Which of 9 crystals that contain oxygen has a maximum zone-centre phonon frequency without LO shift of 801.28 cm⁻¹, within 20.00 cm⁻¹? To answer this, the maximum zone-centre phonon frequency without LO shift is calculated for one candidate at a time with TPSS in VASP. Known from earlier calculations, the mean nearest-neighbour distance of the candidates is as follows.

| candidate | mean nearest-neighbour distance (Å) |
|---|---|
| GeSnO4 (Cmmm) | 1.9487 |
| TiO2 (P4_2/mnm) | 1.9626 |
| ZrGeO4 (P-4m2) | 1.9695 |
| GeO2 (rutile) | 1.9080 |
| ScNbPb2O6 (Pmm2) | 2.0594 |
| CdO (rock salt) | 2.3714 |
| CaO (rock salt) | 2.4101 |
| HfSnO3 (cubic perovskite) | 2.2294 |
| SnSiO4 (Pc) | 1.7429 |

Earlier results for crystals that contain oxygen show that those with a larger mean nearest-neighbour distance mostly have a lower maximum zone-centre phonon frequency without LO shift, and this guides the choice. First in line is CdO. Its calculated maximum zone-centre phonon frequency without LO shift is 262.21 cm⁻¹. The value is below the target. Moving to a smaller mean nearest-neighbour distance, the search turns to GeSnO4 (1.9487 Å), which gives 780.17 cm⁻¹. From a straight line through the two latest points, a mean nearest-neighbour distance of about 1.9315 Å is expected to meet the target. Next comes GeO2, whose mean nearest-neighbour distance of 1.9080 Å is the closest available, with a result of 820.21 cm⁻¹. Since its value falls within the tolerance, this crystal is the one sought.